Among 12 crystals of three elements, one with an effective electron mass of 0.395 mₑ, within 0.010 mₑ, was sought. The effective electron mass was calculated for one candidate at a time with VASP 6.6.1 at the PBE level. All structures had been relaxed previously, using PBEsol.

For each candidate, the minimum direct gap was determined in earlier calculations. These values are listed in the following table.

| candidate | structure | minimum direct gap (eV) |
|---|---|---|
| NaHO | Pbcm | 3.47 |
| Na2TeO3 | Pma2 | 3.22 |
| PbZrO3 | Pnma | 2.70 |
| GaAlP2 | P3m1 | 1.70 |
| Si3CO8 | Cmmm | 2.07 |
| Y2Si2O7 | C2/m | 4.97 |
| Si5SnC6 | Cm | 1.24 |
| AlInS3 | R-3 | 1.77 |
| Sn3CO8 | R3m | 0.45 |
| CaZn3O4 | R3m | 1.09 |
| B6PN5 | P31m | 3.58 |
| InBN2 | Cm | 0.89 |

The selection is guided by earlier results for crystals of three elements, in which a larger minimum direct gap mostly went with a larger effective electron mass.

The search was started with NaHO. Its effective electron mass was found to be 0.435 mₑ. A result above the target was obtained, so PbZrO3 was selected, having a smaller minimum direct gap of 2.70 eV. The calculation gave 0.395 mₑ. The target of 0.395 mₑ is thus met within the tolerance, and the search is concluded after two runs.